We look for the pressure that brings the mean nearest-neighbour distance of MgF2 (rutile) to 1.9293 Å (tolerance 0.0030 Å), calculating with PET-OMAD-S in UPET 0.3.1. Only the settings 0, 3, 6 and 9 GPa are available for runs.

At 0 GPa, the calculation gives 1.9902 Å. So far the result is too high. It is known that pressure usually brings the atoms closer together, so 3 GPa is the next setting to try. It gives 1.9662 Å. A linear estimate from the last two points puts the target near 7.6 GPa. We run at 9 GPa, the closest setting, and get 1.9282 Å. That is close enough to the target of 1.9293 Å, and no further runs are needed.